The search determines the strain along [010] under uniaxial stress at which the volume per atom of Sc5In3N8 (Pmm2) reaches 12.222 Å³ to within 0.007 Å³, using PET-OMat-S calculations in UPET. Values exist only at 0, +0.8, +1.6 and +2.4 %, with no intermediate settings.

Run one, at 0 %, gives 12.090 Å³. The value so far is too low. Since stretching a crystal usually gives it more volume, the next run uses +1.6 %, which gives 12.178 Å³. A straight line through the last two runs reaches the target at about +2.40 %, and the nearest available setting, +2.4 %, gives 12.224 Å³. The result matches the target of 12.222 Å³ within the tolerance, so the search ends after three runs.

A complete list of the runs, in the order made, follows.

```json
[
  {"strain (%)": 0, "volume per atom (Å³)": 12.090},
  {"strain (%)": 1.6, "volume per atom (Å³)": 12.178},
  {"strain (%)": 2.4, "volume per atom (Å³)": 12.224}
]
```